### Finding the strain along [100] under uniaxial stress at which Ni2SiGe (Pmm2) reached a chosen mean nearest-neighbour distance

Using PBEsol in VASP 6.6.1, we searched for the strain along [100] under uniaxial stress at which the mean nearest-neighbour distance of Ni2SiGe (Pmm2) came to 2.3207 Å, within 0.0004 Å. We were able to run the calculations at -1.5, 0, +1.5 and +3 % and at no other settings.

The first setting tried was 0 %, and the result was 2.3243 Å.

The value was above the target. Since one run could not show the direction, a second run was made at +1.5 %, which gave 2.3207 Å. Since this lay within the tolerance, no further runs were needed, and two runs had been made in total.